## Candidates among crystals of three elements for a required density

Which of 11 crystals of three elements has a density of 5.0 g/cm³, within 0.2 g/cm³? The density is calculated with SevenNet-l3i5 in SevenNet, one candidate at a time.

The mean atomic mass of each candidate is already known and is listed below.

```
candidate           mean atomic mass (u)
Ti4AlN3 (P6_3/mmc)                 32.56
Zn5HgTe6 (P3m1)                   107.76
CoNiW2 (Pmmm)                     121.33
MgZnO2 (R-3m)                      30.42
ZnHgO2 (P3m1)                      74.49
Ti2NO (R-3m)                       31.43
NiRhAs (P4/nmm)                    78.84
LaNbO4 (I4_1/a)                    49.30
Zr3Cu4Si2 (P-62m)                  64.89
TiMoC2 (R-3m)                      41.96
Mn4SeS3 (P3m1)                     49.36
```

Earlier results for crystals of three elements show that a higher mean atomic mass mostly goes with a higher density. This is used to guide the choice of candidates. The search is begun with CoNiW2, for which 15.4 g/cm³ is obtained. As the value lies above the target, Ti2NO is selected, having a lower mean atomic mass of 31.43 u. It gives 5.2 g/cm³. This crystal is accordingly taken as the one that was looked for, and no further crystals are examined.